The question here is at which strain along [0001] under uniaxial stress the band gap of Li3N (P6/mmm) reaches 1.116 eV, within 0.004 eV. We answer it with PBEsol calculations in VASP 6.6.1. Keep in mind that runs are possible only at -1, -0.5, 0, +0.5 and +1 %, and at no other setting.

A first run at 0 % gives 1.081 eV.

Too low so far, and one run doesn't tell us the direction. We try +0.5 % next and get 1.055 eV.

A straight line through the two most recent points crosses the target at about -0.67 %. Running at the nearest setting, -0.5 %, gives 1.106 eV.

The direction was right, the step was too small. So we continue to -1 % and get 1.115 eV.

This result is close enough to the target of 1.116 eV, which ends the search.